The task: find the biaxial strain in its plane at which the band gap of VSe2 (single layer) comes to 0.279 eV, within 0.002 eV. The runs use PBE in ABINIT. The choice of settings is fixed. Calculations can be done at -1, 0, +1 and +2 %, and at no other values.

We start at 0 %. The result is 0.243 eV.

This falls short of the target. A single point cannot show the way. At +2 %, the second run gives 0.279 eV. The result matches 0.279 eV within the tolerance. We stop here.